Search over thickness of a film with (101) faces for the mean nearest-neighbour distance of RhPb2 (I4/mcm)

Calculations with PBE in GPAW 26.7.0 determine the thickness of a film with (101) faces at which the mean nearest-neighbour distance of RhPb2 (I4/mcm) comes to 2.786 Å, within 0.003 Å. The available settings are limited to 4.5, 6.7, 8.9 and 11.2 Å.

The run at 4.5 Å comes first and gives 2.772 Å. An end-of-range setting was used first. Its value was too low, and only one direction was left open. The next run, at 6.7 Å, gave 2.784 Å. The value is close enough to the target, so no further run is needed. The search took two runs.